Picking out a crystal with the right volume per atom from crystals that contain molybdenum

Among 11 crystals that contain molybdenum, we look for one whose volume per atom comes to 13.7 Å³, allowing 0.3 Å³ either way. We calculate the volume per atom with r2SCAN in VASP 6.6.1, one crystal at a time.

For each candidate, the mean atomic mass is already available. The table below lists it.

| candidate | mean atomic mass (u) |
|---|---|
| NaMoO3 (cubic perovskite) | 33.4 |
| Ti3Cu7Mo3 (R3m) | 67.4 |
| ZnMoN2 (P3m1) | 47.3 |
| ZrNbMo2N4 (P4/mmm) | 54.0 |
| W3Mo4 (C2/m) | 133.6 |
| W2MoN3 (Imm2) | 84.3 |
| ZrWMo (Imma) | 123.7 |
| Ni3Mo (Pmmn) | 68.0 |
| W3MoSi6Ge2 (Pm) | 80.1 |
| VMo3 (Fm-3m) | 84.7 |
| Au4Mo (I4/m) | 176.8 |

Let us use what is already known about crystals that contain molybdenum. For these crystals, earlier results show that a higher mean atomic mass mostly comes with a larger volume per atom, and this helps us decide which candidate to try.

Our first choice is ZrWMo, and the calculation gives 18.4 Å³. To bring the value down, a crystal with a lower mean atomic mass is needed. ZrNbMo2N4, with a mean atomic mass of 54.0 u, gives 10.8 Å³. If we draw a straight line through the last two results, it reaches the target at a mean atomic mass of roughly 80.6 u. The closest remaining candidate is W3MoSi6Ge2 (80.1 u), which gives 13.8 Å³. The result for W3MoSi6Ge2, 13.8 Å³, meets the target of 13.7 Å³. The search is finished after three runs.